Question: at which pressure does the density of GaN (wurtzite) reach 7.28 g/cm³, within 0.08 g/cm³? I answer it with r2SCAN calculations in the unnamed plane-wave code. The settings available to me are 0, 15, 50 and 75 GPa, and no others.

The first setting I try is 0 GPa. Result: 6.11 g/cm³. Pressure raises the density. With the current value too low, that points me to 50 GPa, and the run there gives 7.28 g/cm³. The result matches the target of 7.28 g/cm³ closely enough, so I end the search.